Among 12 crystals that contain zinc, one is sought whose minimum direct gap lies within 0.10 eV of 2.90 eV. The minimum direct gap is obtained candidate by candidate from r2SCAN calculations in the unnamed code.

For all candidates the mean atomic mass is available in advance:

<table>
<tr><th>candidate</th><th>structure</th><th>mean atomic mass (u)</th></tr>
<tr><td>Zn2Cd2Te3Se</td><td>P3m1</td><td>102</td></tr>
<tr><td>La2ZnSiO6</td><td>R-3</td><td>47</td></tr>
<tr><td>ZnS</td><td>wurtzite</td><td>49</td></tr>
<tr><td>ZnPbO3</td><td>R-3</td><td>64</td></tr>
<tr><td>Zn3CdSe2S2</td><td>P3m1</td><td>66</td></tr>
<tr><td>TiZn2PbO6</td><td>R3</td><td>48</td></tr>
<tr><td>Mg2Zn2CdSe5</td><td>I-4m2</td><td>69</td></tr>
<tr><td>MgZn2WO6</td><td>I4/m</td><td>43</td></tr>
<tr><td>ZnAlCuSe3</td><td>Cm</td><td>65</td></tr>
<tr><td>Mg4Zn3O7</td><td>C2/m</td><td>29</td></tr>
<tr><td>Zn4SiGeO8</td><td>I-4</td><td>35</td></tr>
<tr><td>ScZn3InO6</td><td>R3m</td><td>41</td></tr>
</table>

For crystals that contain zinc, earlier calculations indicate that the minimum direct gap is mostly smaller where the mean atomic mass is higher. The selection of candidates follows this trend. Starting with ScZn3InO6, one obtains 1.84 eV. With the result below the target, Mg4Zn3O7 follows, having a mean atomic mass of 29 u, which is lower. Its result is 3.68 eV. The straight line through the two most recent results meets the target at a mean atomic mass of about 34 u. Nearest of the rest is Zn4SiGeO8, at 35 u, with a result of 3.09 eV. The search ended without a match. On the results so far and the rule that guided the search, the wanted crystal should have a mean atomic mass between 35 u and 41 u, but none of the untried candidates falls within that range. The closest result was that of Zn4SiGeO8, at 3.09 eV.